### Dependence of the volume per atom of AlAgMo2O8 (P2) on the biaxial strain in the (001) plane

The aim here is to find the biaxial strain in the (001) plane that gives AlAgMo2O8 (P2) a volume per atom of 10.86 Å³ within 0.03 Å³. All calculations were done with PBE in VASP 6.6.1. Only -4.5, -3, -1.5 and 0 % can be used as settings.

I started at 0 %, which gives 11.47 Å³. The value so far is too high. Since stretching a crystal usually gives it more volume, I moved to −1.5 %, which gave 11.27 Å³. A straight line through the last two runs reaches the target at about −4.6 %. The nearest available setting is −4.5 %, which gives 10.87 Å³. That is close enough to the target of 10.86 Å³, and no further runs were needed.